Matching a desired density among crystals of space group P6/mmm

The task is to pick out, among 14 crystals of space group P6/mmm, one with a density of 3.06 g/cm³, within 0.20 g/cm³. Each candidate is calculated in turn with PBE in VASP.

The table below lists the mean atomic mass of each candidate, which is already known.

| candidate | mean atomic mass (u) |
|---|---|
| Sc2Ta3O | 108.1 |
| CdS4 | 48.1 |
| In3SbTe2 | 120.2 |
| Na3N2 | 19.4 |
| LiSe6 | 68.7 |
| Tm3ZrO | 122.8 |
| TiIn4 | 101.4 |
| SnSe | 98.8 |
| Al4Cl | 28.7 |
| InAg2I3 | 118.5 |
| AgB | 59.3 |
| TiGeSe4 | 72.7 |
| NbSiO4 | 30.8 |
| B5O | 11.7 |

The choice is guided by a trend seen in earlier results for crystals of space group P6/mmm: those with a higher mean atomic mass mostly have a higher density as well.

For Tm3ZrO, the first crystal tried, the result is 6.77 g/cm³.

Since the value is above the target, the search moves to a crystal with a lower mean atomic mass, namely CdS4 (48.1 u), which gives 3.11 g/cm³.

That is within the tolerance, so this crystal is the one the search was looking for, found after two runs.